For Cs2NaAuCl6 (I4/mmm), which pressure gives a volume per atom of 30.00 Å³, within 0.40 Å³? We answer this with calculations in SevenNet, using SevenNet-0. Runs are possible at 0, 1.5, 3 and 6 GPa and at no other settings.

At 0 GPa, the starting point, the result is 33.01 Å³. The value so far is too high. Since pressure lowers the volume per atom, the next setting to try is 1.5 GPa, which gives 29.84 Å³. That is close enough to the target to count, and the search ends here. If we interpolate between the runs, the value of exactly 30.00 Å³ corresponds to about 1.42 GPa.